Crystals of two elements with a chosen minimum direct gap

Which of these 10 crystals of two elements has a minimum direct gap of 2.13 eV, within 0.10 eV? The minimum direct gap is calculated with RPBE in VASP 6.6.1, one candidate at a time. Each crystal structure had first been relaxed with PBEsol, and these calculations build on that.

The table below gives the known mean atomic mass for each candidate.

```
candidate  structure  mean atomic mass (u)
Si3N4           P31c                  20.0
MgO         P6_3/mmc                  20.2
SiO2          P6_222                  20.0
SnO2          P6_222                  50.2
GeS2           I-42d                  45.6
In2S3           R-3c                  65.2
AlN         wurtzite                  20.5
ZnS           P6_3mc                  48.7
Rb2S            Pnma                  67.7
GeO2          P6_222                  34.9
```

For crystals of two elements, earlier results point to a simple pattern: the mean atomic mass and the minimum direct gap tend to move in opposite directions. A higher mean atomic mass mostly means a smaller minimum direct gap, and the choice follows from that. The search starts with GeO2, which gives 3.18 eV. To bring the value down, a crystal with a higher mean atomic mass is needed. ZnS, with a mean atomic mass of 48.7 u, gives 2.41 eV. A straight line through the last two results puts the target at a mean atomic mass of about 53.7 u. Of the candidates left, SnO2 comes nearest, at 50.2 u, and gives 2.20 eV. The result falls within the tolerance, so this crystal is the answer and no more candidates need checking.